The aim is to find the pressure at which CrFe4SiB2 (I4/mcm) has a maximum atomic spin moment of 1.06 μB, to within 0.01 μB. Calculations were performed with PBEsol using GPAW 26.7.0. The search is restricted to the computed settings, namely 0, 2.5, 5 and 10 GPa.

Starting at 0 GPa, the value obtained is 1.33 μB. A value that is too high at the outermost setting leaves only one direction open. This was the outcome of the first run, and the search continued with 5 GPa, which gave 1.21 μB.

A linear estimate from the last two results places the target near 11.2 GPa. The closest setting, 10 GPa, gives 1.06 μB. With this result the target of 1.06 μB is met within the tolerance, and the search ends.